**How the pressure sets the volume per atom of KLiTa2O6 (R3)**

Our target is a volume per atom of 12.165 Å³ for KLiTa2O6 (R3), within 0.040 Å³, and the setting to vary is the pressure. Each run is a revPBE calculation in SIESTA. The calculations can only be run at a fixed set of settings, however: 0, 1.5, 3 and 6 GPa.

At 0 GPa, the starting point, the result is 13.039 Å³. So far the value is too high. Since pressure lowers the volume per atom, the next setting to try is 3 GPa, which gives 12.520 Å³.

A linear estimate from the last two runs points to roughly 5.1 GPa, so the next run is at 6 GPa, the nearest available, giving 12.158 Å³. That is within the tolerance, so the search stops here.

Here, for completeness, are all the calculations in the order they were done.

| pressure (GPa) | volume per atom (Å³) |
|---|---|
| 0 | 13.039 |
| 3 | 12.520 |
| 6 | 12.158 |